### How we set the mean nearest-neighbour distance of Ga2AsP (R3m) by changing the strain along [0001] under uniaxial stress

What we set out to find was the strain along [0001] under uniaxial stress that brought the mean nearest-neighbour distance of Ga2AsP (R3m) to 2.4051 Å within 0.0020 Å, using r2SCAN+D3(BJ) calculations in GPAW. Only the settings -1.5, 0, +1.5 and +3 % are admissible for the calculations.

We started at -1.5 % and got 2.3739 Å. Since stretching a crystal usually moves its atoms apart, and our value was too low, we went to +1.5 % next. It came out at 2.3960 Å. We drew a straight line through the last two points, which hit the target near +2.7 %. We ran at +3 %, the closest setting we had, and got 2.4060 Å. So we had hit the target within the tolerance and stopped.